# Candidate selection for a required mean nearest-neighbour distance among crystals that contain lead

The task is to find which of 11 crystals that contain lead has a mean nearest-neighbour distance of 3.28 Å, to within 0.04 Å. The mean nearest-neighbour distance is calculated for one candidate at a time with rSCAN in VASP 6.6.1. Each candidate's mean atomic mass is known in advance, as shown here.

<table>
<tr><th>candidate</th><th>structure</th><th>mean atomic mass (u)</th></tr>
<tr><td>Ru4Si3Pb</td><td>R3</td><td>87.0</td></tr>
<tr><td>TiSnPb2O6</td><td>P4/mmm</td><td>67.7</td></tr>
<tr><td>MnCo2Pb</td><td>Heusler</td><td>95.0</td></tr>
<tr><td>ZrHfPb2Se6</td><td>Cm</td><td>115.8</td></tr>
<tr><td>CaPbP2</td><td>I-42d</td><td>77.3</td></tr>
<tr><td>Ge5SnPb4</td><td>I-4</td><td>131.1</td></tr>
<tr><td>Si4Sn5Pb7</td><td>P3m1</td><td>134.8</td></tr>
<tr><td>ZrTiPb2O6</td><td>I4mm</td><td>64.9</td></tr>
<tr><td>LiPb</td><td>CsCl type</td><td>107.1</td></tr>
<tr><td>Ba4PbO5</td><td>I4/m</td><td>83.7</td></tr>
<tr><td>PbSe</td><td>CsCl type</td><td>143.1</td></tr>
</table>

Past results for crystals that contain lead suggest that a higher mean atomic mass mostly means a larger mean nearest-neighbour distance, and this is used to guide the search. CaPbP2 was calculated first and gives 2.66 Å. The value falls short of the target. We therefore moved to Ge5SnPb4, whose mean atomic mass is higher at 131.1 u, and obtained 2.71 Å. Next comes PbSe, chosen for its higher mean atomic mass of 143.1 u because the last result was too low, and it yields 3.25 Å. This crystal fits the target, and the search stops here.